Which share of Te replaced by Se puts the lattice parameter a of MoTe2 (P6_3/mmc) at 3.538 Å, within 0.003 Å? Calculations with rVV10 in the unnamed code settle it. Runs are only available at 0, 2.78, 6.25 and 25 %.

A first run at 2.78 % gives 3.591 Å. That is too high, and one run doesn't tell which way to go, so I tried 0 %: 3.598 Å.

Drawing a straight line through the last two results gives about 23.8 %. At 25 %, the closest setting, the result is 3.537 Å. That is close enough, so the search stops after three runs.